The aim is to find the biaxial strain in the (010) plane that brings the volume per atom of Al2NiPt (P2_1) to 13.30 Å³, to within 0.03 Å³. Each run is a calculation with SCAN in VASP. Calculations are available only at -1.6, -0.8, 0, +0.8 and +1.6 %.

At 0 %, the first calculation gives 13.06 Å³. So far the value is too low. It is known that stretching a crystal usually gives it more volume, and this points to +0.8 % as the next setting. The calculation there gives 13.19 Å³.

A linear estimate from the two latest runs gives about +1.48 %. Running at +1.6 %, the closest available setting, yields 13.32 Å³. That is close enough to the target of 13.30 Å³, and the search stops here.